## Screening of films that contain selenium for electron affinity

Calculations with RPBE in SIESTA 5.4.2, made for one candidate at a time, are used to identify which of 10 films that contain selenium has an electron affinity of 3.83 eV, within 0.06 eV. The calculations start from structures previously relaxed with PBE.

Each candidate's band gap, from earlier calculations, appears in the table below.

<table>
<tr><th>candidate</th><th>crystal structure</th><th>film</th><th>band gap (eV)</th></tr>
<tr><td>Mg2Cd2TeSe3(11-20)</td><td>P3m1</td><td>8.8 Å</td><td>2.146</td></tr>
<tr><td>MgCdSe2(10-10)</td><td>P6_3mc</td><td>7.5 Å</td><td>1.637</td></tr>
<tr><td>GaCuSe2(110)</td><td>I-42d</td><td>4.0 Å</td><td>2.021</td></tr>
<tr><td>Zn5Se2S3(11-20)</td><td>R3m</td><td>3.9 Å</td><td>3.350</td></tr>
<tr><td>Cd2HgSeS2(11-20)</td><td>P3m1</td><td>6.4 Å</td><td>1.649</td></tr>
<tr><td>Mg3Cd3Te2SeS3(10-10)</td><td>P31m</td><td>6.5 Å</td><td>2.377</td></tr>
<tr><td>Cd5Se4S(11-20)</td><td>R3m</td><td>6.5 Å</td><td>1.779</td></tr>
<tr><td>CaSe(001)</td><td>rock salt</td><td>17.9 Å</td><td>2.415</td></tr>
<tr><td>GaCuTeSe(010)</td><td>Cc</td><td>8.3 Å</td><td>1.216</td></tr>
<tr><td>AlCuSe2(110)</td><td>I-42d</td><td>6.0 Å</td><td>0.798</td></tr>
</table>

For films that contain selenium, earlier results indicate that the electron affinity is mostly smaller where the band gap is larger. This trend guides the choice. The first candidate is AlCuSe2(110), with a calculated electron affinity of 4.55 eV. Because the last result is too high, MgCdSe2(10-10) is chosen next for its larger band gap, 1.637 eV. It yields 4.10 eV. From a straight line through the two latest points, a band gap of about 2.140 eV is expected to meet the target. Next comes Mg2Cd2TeSe3(11-20), whose band gap of 2.146 eV is the closest available, with a result of 3.65 eV. A straight line through the last two results places the target at a band gap of about 1.942 eV. Of the remaining candidates, GaCuSe2(110) comes closest (2.021 eV), and it gives 3.46 eV. For GaCuSe2(110), the result departs from the target instead of approaching it, so the band gap alone does not decide the outcome. The search goes on. Since the result falls short of the target, the next candidate is Cd2HgSeS2(11-20), with a smaller band gap of 1.649 eV. Its result is 3.82 eV. Since its value falls within the tolerance, this crystal is the one sought.